## Finding the pressure that gives AlBP2 (P-3m1) its desired density

At which pressure does the density of AlBP2 (P-3m1) reach 3.119 g/cm³, within 0.008 g/cm³? Calculations with PBE+D3(BJ) in GPAW 26.7.0 are used to answer this question. Calculations are available only at the following settings: 2, 4, 6 and 8 GPa.

An initial run is made at 2 GPa, and it gives 2.963 g/cm³. It is well established that pressure raises the density. As the current result was too low, the setting 4 GPa was the sensible next choice, and it returned 3.017 g/cm³. A straight line through the previous two results meets the target at approximately 7.8 GPa. Running at the nearest available setting, 8 GPa, gives 3.116 g/cm³. This meets the target within the tolerance, and three runs were needed in all.